For SrPbP (P-6m2), the lattice parameter a should come to 4.770 Å, within 0.007 Å, and the task is to find the pressure that does this. Calculations are made with PBE in Quantum ESPRESSO. Runs are possible only at the following settings: 0, 2, 4 and 6 GPa.

I start at 4 GPa, which gives 4.786 Å.

The value so far is too high. Since pressure usually shortens the lattice parameters, the next run moves to 6 GPa, which gives 4.749 Å.

The available settings do not allow a result within the tolerance of the target. The two neighbours 4 GPa and 6 GPa bracket the target of 4.770 Å, but both miss it. The better of them is 4 GPa, with 4.786 Å. Drawing a straight line between their results, the target is reached at about 4.9 GPa.